### Matching a required density of states near the Fermi level within crystals that contain mercury

The target is a density of states near the Fermi level of 0.44 states/eV per atom, with a tolerance of 0.01 states/eV per atom, among 8 crystals that contain mercury. Each candidate is calculated separately with PBE+SOC in SIESTA 5.4.2. Before these calculations, the structures had been relaxed with PBE.

The following list gives the mean atomic mass of each candidate, known in advance.

| candidate | mean atomic mass (u) |
|---|---|
| Sr3Hg3As2P (P-6) | 116.16 |
| Ba3Hg3As2P (P-6) | 132.73 |
| K2HgSnCl6 (P4/mmm) | 61.02 |
| Hg2PBr (P3m1) | 128.01 |
| Ag3Hg3Sn2 (Pmm2) | 145.35 |
| Hg2BiBr (P3m1) | 172.52 |
| Ca3Hg3As2P (P-6) | 100.31 |
| Hg2SbBr (P3m1) | 150.71 |

The choice follows a trend seen in earlier results for crystals that contain mercury: those with a higher mean atomic mass mostly have a higher density of states near the Fermi level as well.

1. The first candidate is Hg2PBr, with a density of states near the Fermi level of 0.26 states/eV per atom.
2. That is too low, so the next pick has a higher mean atomic mass: Hg2BiBr, with 172.52 u. It gives 0.44 states/eV per atom.

That result is within the tolerance of the target, so this is the crystal the search was after.